### Selecting from sheets that contain iodine by ionisation energy

Among 10 sheets that contain iodine, a crystal with an ionisation energy of 7.4 eV, within 0.1 eV, is sought. The candidates are calculated individually with HSE06 in VASP. The geometries were not optimised in these runs but taken from relaxations performed with PBE+D3(BJ). For each candidate, the band gap has already been calculated. These values are as follows.

```
candidate          form  band gap (eV)
CdPbI4         2 layers           3.05
Cd2AsI     single layer           1.07
NbIBrO         2 layers           1.82
InAgI4         2 layers           1.46
Bi2PICl2       2 layers           1.61
MgI2       single layer           4.60
LaIO       single layer           4.82
PbI2       single layer           3.34
AlCuI4         3 layers           1.48
SrIF       single layer           5.68
```

In earlier results for sheets that contain iodine, the band gap and the ionisation energy mostly rise together, so that a larger band gap tends to accompany a higher ionisation energy. This informs the choice of candidate.

1. The first candidate is NbIBrO, with an ionisation energy of 6.0 eV.
2. Since the value falls short of the target, the next candidate has a larger band gap. This is MgI2 (4.60 eV), which yields 7.0 eV.
3. The last value being too low, SrIF follows, with a larger band gap of 5.68 eV. It returns 7.4 eV.

After three runs, SrIF is found to meet the target of 7.4 eV, with 7.4 eV.